With PET-MAD-S 1.6 in UPET 0.3.1, the longitudinal speed of sound of 9 crystals that contain germanium is calculated in turn to find one within 0.090 km/s of 4.356 km/s.

Earlier calculations give the mean nearest-neighbour distance of each candidate:

| candidate | mean nearest-neighbour distance (Å) |
|---|---|
| ThGeSe (I4/mmm) | 2.993 |
| GeS (rock salt) | 2.709 |
| GePbC2 (P3m1) | 2.076 |
| Ge5SnN8 (I-4) | 1.852 |
| HfPt4Ge (P-6m2) | 2.651 |
| ThCu2Ge2 (P4/nmm) | 2.574 |
| GeTe (R3m) | 2.827 |
| GeSnPb2 (R3m) | 2.797 |
| Si3Ge5Pb2 (C2) | 2.473 |

In earlier results for crystals that contain germanium, mean nearest-neighbour distance and longitudinal speed of sound mostly move in opposite directions, a larger mean nearest-neighbour distance coming with lower values of longitudinal speed of sound. The next candidate is chosen accordingly.

The first candidate is Ge5SnN8, with a longitudinal speed of sound of 7.255 km/s. This is above the target. A candidate with a larger mean nearest-neighbour distance should help, and HfPt4Ge has one, at 2.651 Å. Its result is 3.535 km/s. By a straight line through the last two points, the target lies at a mean nearest-neighbour distance near 2.475 Å. The closest candidate left, Si3Ge5Pb2 at 2.473 Å, yields 4.346 km/s. The search therefore ends here with the crystal sought.